### Search over biaxial strain in the (0001) plane for a target band gap in GaInSeS (P-6m2)

For GaInSeS (P-6m2) we set out to find the biaxial strain in the (0001) plane at which its band gap reaches 1.317 eV, within 0.030 eV, by calculation with r2SCAN+D4 in the unnamed code. The calculations could only be carried out at -1.5, -0.75, 0, +0.75 and +1.5 %, so the answer has to be read from these settings.

Our starting point was 0 %, where the calculation gave 1.157 eV. Since the value was below the target and one run alone gave no indication of direction, we tried +0.75 % next and obtained 1.003 eV. The last two runs, joined by a straight line, point to about -0.78 %. At -0.75 %, the nearest setting we could use, the calculation gave 1.311 eV. The result matches the target of 1.317 eV within the tolerance, and with three runs made the search was finished.